Finding the biaxial strain in the (0001) plane that gives Zr2HfNb2N5 (R3m) a target volume per atom

Using r2SCAN in VASP, we looked for the biaxial strain in the (0001) plane at which the volume per atom of Zr2HfNb2N5 (R3m) equals 11.217 Å³ to within 0.020 Å³. The calculations can only be carried out at -1.6, -0.8, 0, +0.8 and +1.6 %, so the answer has to come from among these settings.

The search begins at 0 %, where the value is 11.399 Å³. Our current value is too high. Physics points the way here: stretching a crystal usually gives it more volume. Following that, we moved to −0.8 % and obtained 11.304 Å³. A straight line through the last two runs reaches the target at about −1.53 %. The nearest available setting is −1.6 %, and it gives 11.207 Å³. The result is within the tolerance, which completes the search after three runs.